In this example, runs with revTPSS in VASP are made at different settings of biaxial strain in its plane until the band gap of HfBrN (single layer) lies within 0.01 eV of 2.12 eV. The crystal structures were relaxed beforehand with PBEsol. Runs can be carried out at 0, +1, +2 and +3 %, and at no other setting.

At +3 %, the starting point, the result is 1.86 eV.
Since the first run sat at the end of the available range and fell short of the target, the remaining candidates all lie on one side. +1 % is taken next and yields 2.04 eV.
A linear estimate gives about +0.1 %. The next run uses the nearest available setting, 0 %, and yields 2.13 eV.
This is within the tolerance, so the search ends.